The aim is to identify the strain along [100] under uniaxial stress for which the density of states near the Fermi level of CaHfNi4Si4 (C2/m) equals 0.59 states/eV per atom to within 0.01 states/eV per atom. This is addressed by calculations with VASP at the PBEsol level. Only the settings -2, -1, 0, +1 and +2 % could be sampled in the runs.

The search is started at 0 %, which yields 0.61 states/eV per atom.

With the value too high and the direction of change not yet known, a second setting, +1 %, is tried. This gives 0.63 states/eV per atom.

Assuming a linear dependence between the last two points, the target would be reached at about -1.0 %. At -1 %, the nearest setting available, 0.59 states/eV per atom is obtained.

The target value, 0.59 states/eV per atom, is thus reached within the tolerance, and the search was stopped.

The calculations discussed in this section are collected below, listed in the order in which they were made.

| strain (%) | DOS within 0.2 eV of the Fermi level (states/eV per atom) |
|---|---|
| 0 | 0.61 |
| 1 | 0.63 |
| -1 | 0.59 |